The question is which strain along [001] under uniaxial stress brings the density of ZrGeTe (P4/nmm) to 7.58 g/cm³, within 0.01 g/cm³. Calculations with PET-OMat-S+D3(BJ) in UPET answer it. Runs are possible only at -2.4, -1.2, 0, +1.2 and +2.4 %.

Starting at +1.2 % yields 7.62 g/cm³. The value so far is too high. It is known that stretching a crystal usually lowers its density. This points to +2.4 %. The run there gave 7.58 g/cm³. This meets the target of 7.58 g/cm³ within the tolerance. The search stops after two runs.